The question is at which thickness of a film with (110) faces the band gap of CdSe (zinc blende) reaches 2.43 eV, within 0.05 eV. I answered it with GLLB-SC calculations in GPAW 26.7.0. The crystal structures were relaxed beforehand with PBEsol, not with the method used for these values. You can't pick an arbitrary value here. Runs are possible only at 4.3, 6.5, 8.6 and 10.8 Å.

The first run, at 4.3 Å, gives 3.38 eV. Too high on the first try, and that try was already at one end of the range. So the remaining candidates all lie on one side, and the next run uses 8.6 Å, giving 2.60 eV. The last step helped but fell short, so the next run goes further, to 10.8 Å. The result is 2.40 eV. That is within the tolerance, so the search stops here.